This entry tracks the search for the pressure that brings the minimum direct gap of MoTe4Br (P-1) to 1.74 eV, within 0.01 eV, using PBE0@PBE calculations in GPAW 26.7.0. For the structures, we relied on a prior relaxation with r2SCAN+D3(BJ). The available runs cover 0, 1, 2 and 4 GPa, and nothing in between or beyond.

The first run, at 0 GPa, gives 1.85 eV.

An extreme setting was tried first. The value there is too high. Only one direction is left open. Setting 1 GPa is run next. It yields 1.79 eV.

Drawing a straight line through the last two results puts the target near 1.8 GPa. The nearest setting we can use is 2 GPa, with a result of 1.74 eV.

This is close enough to the target of 1.74 eV, and the search ends after three runs.